## Screening crystals that contain aluminium for a target Young's modulus

The question is which of 13 crystals that contain aluminium reaches a Young's modulus of 88 GPa, within 7 GPa. We answer it by calculating one candidate after the other with SevenNet-0 in SevenNet 0.13.0. Earlier calculations give the following values of volume per atom for the candidates.

| candidate | volume per atom (Å³) |
|---|---|
| AlGaIn6N8 (Cm) | 14.769 |
| ScAl2RuO6 (R3) | 9.915 |
| Zn2Al2O5 (P6_3/mmc) | 10.576 |
| Al2GaAg3Se6 (C2) | 25.520 |
| YSc2AlInN5 (C2/m) | 11.894 |
| TiAlCoRu (F-43m) | 13.417 |
| Al3BAs2P2 (Pm) | 19.411 |
| La2ScAlO6 (Fm-3m) | 12.165 |
| Al3Sb2As (P3m1) | 27.832 |
| Al5Ni3CuRu (P4mm) | 12.712 |
| AlGaSbAs (R3m) | 26.990 |
| Al3InO6 (Pc) | 9.430 |
| Al3CoRu2 (Cmmm) | 13.084 |

A useful guide comes from earlier results for crystals that contain aluminium. Those with a larger volume per atom mostly have a lower Young's modulus, so we pick candidates with this in mind.

1. Starting with YSc2AlInN5, we obtain 237 GPa.
2. This is too high, so we turn to a crystal with a larger volume per atom: Al2GaAg3Se6, whose volume per atom is 25.520 Å³. It gives 39 GPa.
3. Since we are below the target, we choose a crystal with a smaller volume per atom. Al3BAs2P2, at 19.411 Å³, gives 91 GPa.

This is the crystal we were looking for, and the search ends here after three runs.